The aim is a crystal among 13 crystals with the zinc-blende structure whose maximum zone-centre phonon frequency without LO shift is 648.63 cm⁻¹, within 20.00 cm⁻¹. The maximum zone-centre phonon frequency without LO shift is obtained with PBEsol in VASP 6.6.1 for one candidate after another.

Earlier calculations provide the bulk modulus of all candidates. They are listed here.

| candidate | bulk modulus (GPa) |
|---|---|
| HgSe | 51.51 |
| CuCl | 62.49 |
| CdTe | 41.31 |
| GePb | 41.81 |
| CdS | 61.48 |
| CdSe | 52.28 |
| HgS | 60.16 |
| CdO | 104.78 |
| LiBr | 20.99 |
| AgSe | 62.72 |
| NiO | 161.20 |
| CoN | 279.19 |
| AlN | 201.93 |

For crystals with the zinc-blende structure, earlier results link the bulk modulus to the maximum zone-centre phonon frequency without LO shift: where the bulk modulus is higher, the maximum zone-centre phonon frequency without LO shift is mostly higher. The choice of candidates follows this.

CdS comes first and gives a maximum zone-centre phonon frequency without LO shift of 233.90 cm⁻¹. Too low, so the search moves to a higher bulk modulus. AlN, with 201.93 GPa, gives 651.54 cm⁻¹. The crystal matches the target of 648.63 cm⁻¹. The search ends after two runs.